To establish the biaxial strain in the (0001) plane that gives Al2O3 (R-3c) a maximum zone-centre phonon frequency without LO shift of 775.5 cm⁻¹, within 3.0 cm⁻¹, a series of PBE calculations is run in VASP 6.6.1. Calculations are available only at -3.6, -2.4, -1.2 and 0 %.

A first calculation at 0 % yields 719.5 cm⁻¹. A value that is too low at the very edge of the range leaves only one direction open. Accordingly, -2.4 % is tried next, with a result of 755.1 cm⁻¹. A straight line through the last two runs reaches the target at about -3.8 %. The nearest available setting lies at -3.6 %, where the result is 775.3 cm⁻¹. This is within the tolerance of the target, and the search ends here.